## Share of Ga replaced by Al and the lattice parameter b of Ga2O3 (C2/m)

For Ga2O3 (C2/m), the aim is a lattice parameter b of 2.983 Å within 0.008 Å, reached by varying the share of Ga replaced by Al. The runs use PBE in CP2K. Runs can be carried out at 0, 25, 50, 75 and 100 %, and at no other setting.

A first calculation at 50 % yields 3.029 Å.

To learn which way to move from a value above the target, a second calculation is carried out at 0 %. It gives 3.098 Å.

A linear estimate from the last two results places the target near 83 %. The closest setting available, 75 %, yields 2.984 Å.

This is within the tolerance, and the search ends after three runs.

The table below collects the runs described above in chronological order.

\begin{tabular}{lr}
\hline
share replaced (\%) & b (Å) \\
\hline
50 & 3.029 \\
0 & 3.098 \\
75 & 2.984 \\
\hline
\end{tabular}